## Searching crystals of space group C222 for a target formation energy

Calculations with PBEsol in GPAW are run on one candidate at a time to find which of 11 crystals of space group C222 has a formation energy of -2.8070 eV/atom, within 0.1000 eV/atom.

Each candidate's mean atomic mass was already known, and these values are collected below.

```
candidate,mean atomic mass (u)
Si2CO6,18
ZrTi2O6,31
In3As2P,88
Sn2CO6,38
ZrNb3O8,41
Hf2SnO6,64
Cr2WSi6,51
AuPdBi8,198
Ge2CO6,28
HfW2Si6,79
Si2Ge3Sn,65
```

Earlier results for crystals of space group C222 show that those with a higher mean atomic mass mostly have a higher formation energy, and this guided the choice of candidates. The first candidate is ZrTi2O6, which gives -3.0471 eV/atom. Being below the target, this calls for a higher mean atomic mass. The next candidate is therefore ZrNb3O8, whose mean atomic mass of 41 u leads to -2.7554 eV/atom. The calculation for ZrNb3O8 gives -2.7554 eV/atom, which meets the target, so the search ends here after two runs.